One candidate at a time, calculations with PBE in VASP determine the maximum atomic spin moment until one of 8 crystals of space group Cmmm that contain sulfur gives 2.33 μB within 0.02 μB. Earlier calculations provide the density of states near the Fermi level of every candidate. The table shows these values.

| candidate | DOS within 0.2 eV of the Fermi level (states/eV per atom) |
|---|---|
| VCrS4 | 0.598 |
| CrSnS4 | 0.497 |
| CrPS2O2 | 0.317 |
| VCrS2O2 | 0.428 |
| TaCrS2O2 | 0.372 |
| NbCrS2O2 | 0.396 |
| NbVS4 | 0.705 |
| TiCrS4 | 0.415 |

Earlier results for crystals of space group Cmmm that contain sulfur show that those with a higher density of states near the Fermi level mostly have a smaller maximum atomic spin moment. This guides the choice of candidates.

1. Starting with TaCrS2O2, the search obtains 2.69 μB.
2. That is too high, so the next candidate has a higher density of states near the Fermi level: VCrS2O2, with a density of states near the Fermi level of 0.428 states/eV per atom. It gives 2.53 μB.
3. By a linear estimate, the target corresponds to a density of states near the Fermi level of about 0.498 states/eV per atom. Of the candidates left, CrSnS4 with 0.497 states/eV per atom comes closest and returns 2.38 μB.
4. Too high. A candidate with a higher density of states near the Fermi level follows, namely VCrS4 at 0.598 states/eV per atom, and yields 2.33 μB.

The search ends here, after four runs, with this crystal as the answer.